For ScAl2GaN4 (Pm), we look for the biaxial strain in the (010) plane at which the band gap comes to 3.298 eV within 0.030 eV. All runs use r2SCAN and are done in the unnamed plane-wave code. Runs can be done at 0, +1.5, +3 and +4.5 %, but not at any setting in between or beyond.

Our starting point is 0 %, which gives 3.724 eV. The value from the first run, taken at one end of the settings, is too high. Settings on one side are all that is left to try. Next comes +3 %, giving 3.285 eV. This result is close enough, so no further runs are needed.